The task is to find, among 9 tellurium-doped crystals that contain sulfur, a crystal with a gap between filled and empty levels of 0.425 eV, to within 0.020 eV, calculating one candidate at a time with PBEsol in Quantum ESPRESSO 7.5.

Each candidate's change in volume per atom is already known from earlier calculations, and the table below lists them:

```
candidate   crystal structure                      defect  change in volume (%)
Ir2SbAsS2                P2_1  Te-doped, cell of 24 atoms                 0.276
Zn3HgSe2S2               Pmm2  Te-doped, cell of 32 atoms                 2.456
TiSn3S8                  R-3m  Te-doped, cell of 24 atoms                 2.794
Cd6SeS5                    Cm  Te-doped, cell of 24 atoms                 2.788
Cd3SeS2                  P3m1  Te-doped, cell of 36 atoms                 1.173
CdHgS2                 P6_3mc  Te-doped, cell of 32 atoms                 2.143
Cd2SeS                   P3m1  Te-doped, cell of 36 atoms                 1.155
Tl3AsS3                   R3m  Te-doped, cell of 28 atoms                 0.430
CdHgSeS                  P3m1  Te-doped, cell of 36 atoms                 1.133
```

We lean on earlier results for tellurium-doped crystals that contain sulfur here, which show that those with a larger change in volume per atom mostly also have a larger gap between filled and empty levels. Beginning with Te-doped Cd2SeS, we get a gap between filled and empty levels of 0.327 eV. The value is too low. The next choice is therefore Te-doped Cd3SeS2, which has a larger change in volume per atom of 1.173 %, and its result is 0.412 eV. This is the one we wanted, and the search ends after two runs.